At which pressure does the maximum zone-centre phonon frequency without LO shift of GaBi (zinc blende) reach 176.87 cm⁻¹, within 1.00 cm⁻¹? This section answers the question with PBE calculations in VASP 6.6.1. Calculations are available only at 0, 1, 2 and 4 GPa.

Beginning at 0 GPa, the calculation returns 169.39 cm⁻¹.

A value that is too low at the extreme setting of the range leaves only one direction open. The search continued with 1 GPa and obtained 176.29 cm⁻¹.

The result is close enough to 176.87 cm⁻¹ to lie within the tolerance, so the search stops here.